Target: a mean nearest-neighbour distance of 2.5163 Å, within 0.0080 Å. Candidates: 12 crystals of space group Pmm2 that contain sulfur. Each is calculated in turn with PET-OMat-S+D3(BJ) in UPET. Each candidate's mean atomic mass, known beforehand, is given below.

| candidate | mean atomic mass (u) |
|---|---|
| WMo3S8 | 60.7 |
| Zn3CdS4 | 54.6 |
| ZnHgTeS | 106.4 |
| Cd4Te3S | 108.1 |
| ZnCd3SeS3 | 72.2 |
| AlAuSeS | 83.7 |
| W2SeS3 | 90.5 |
| Cd4Se3S | 89.8 |
| Mo2SeS3 | 61.2 |
| ZnCd3S4 | 66.4 |
| W3MoS8 | 75.3 |
| W3MoSe4S4 | 91.0 |

For crystals of space group Pmm2 that contain sulfur, earlier results link a higher mean atomic mass to a larger mean nearest-neighbour distance in most cases, which helps pick the next candidate. ZnCd3S4 comes first. Its mean nearest-neighbour distance is 2.4367 Å. The last result is too low. A higher mean atomic mass points to AlAuSeS (83.7 u), which gives 2.5150 Å. This is the crystal that was looked for, so the search ends.